The goal is a density of 5.256 g/cm³ for ZnSe (zinc blende), within 0.004 g/cm³. We change the strain along [110] under uniaxial stress and calculate the density with PET-OMat-S+D3(BJ), using UPET 0.3.1. Pick the setting from this list: 0, +1.5, +3 and +4.5 %. Other values cannot be run.

First we calculate at +4.5 %. This gives 5.203 g/cm³. With +3 % we get 5.228 g/cm³. We chose this setting because the last value was too low and stretching a crystal usually lowers its density. From the last two runs, a straight line points to about +1.3 %. We use +1.5 %, the nearest available setting. The result is 5.256 g/cm³. That meets the target of 5.256 g/cm³. No more runs are needed.